## Searching among sheets that contain sulfur for a chosen interlayer binding energy

Out of 15 sheets that contain sulfur, one is sought whose interlayer binding energy equals 0.45 J/m² within 0.02 J/m². The interlayer binding energy is computed candidate by candidate with PET-OMAD-S+D3(BJ) in UPET. For each candidate, earlier calculations provide the layer spacing. They are summarised below.

<table>
<tr><th>candidate</th><th>form</th><th>layer spacing (Å)</th></tr>
<tr><td>MoS2</td><td>turned 180°, S over S</td><td>6.390</td></tr>
<tr><td>Bi2S3</td><td>parallel, S over S</td><td>9.840</td></tr>
<tr><td>GaInS2</td><td>turned 180°, S over In</td><td>7.715</td></tr>
<tr><td>MoTeS</td><td>parallel, S over Te</td><td>6.800</td></tr>
<tr><td>SnSeS</td><td>parallel, S over Se</td><td>6.509</td></tr>
<tr><td>ZrSeS</td><td>turned 180°, S over Zr</td><td>5.795</td></tr>
<tr><td>WTeS</td><td>parallel, S over W</td><td>6.218</td></tr>
<tr><td>Sb2TeSeS</td><td>parallel, Te over S</td><td>10.231</td></tr>
<tr><td>In2SeS</td><td>parallel, Se over a hollow</td><td>7.930</td></tr>
<tr><td>GaS</td><td>parallel, S over S</td><td>8.068</td></tr>
<tr><td>MoSeS</td><td>parallel, Se over Mo</td><td>5.985</td></tr>
<tr><td>In2S3</td><td>parallel, S over S</td><td>9.367</td></tr>
<tr><td>WS2</td><td>turned 180°, S over S</td><td>6.456</td></tr>
<tr><td>Al2SeS</td><td>parallel, Se over Al</td><td>7.776</td></tr>
<tr><td>BiSbTe2S</td><td>turned 180°, Te over S</td><td>9.612</td></tr>
</table>

In sheets that contain sulfur, the interlayer binding energy and the layer spacing have mostly varied in opposite directions in earlier results. The search relies on this tendency when choosing candidates.

The search starts with WS2, which gives 0.62 J/m². The value exceeds the target, so the search moves to a larger layer spacing. The next candidate, Al2SeS, has 7.776 Å. It yields 0.42 J/m². A straight line through the last two results puts the target at a layer spacing of about 7.578 Å. Of the remaining candidates, GaInS2 comes nearest, with 7.715 Å. It gives 0.44 J/m². This is the crystal that was looked for. No further candidate needs to be examined.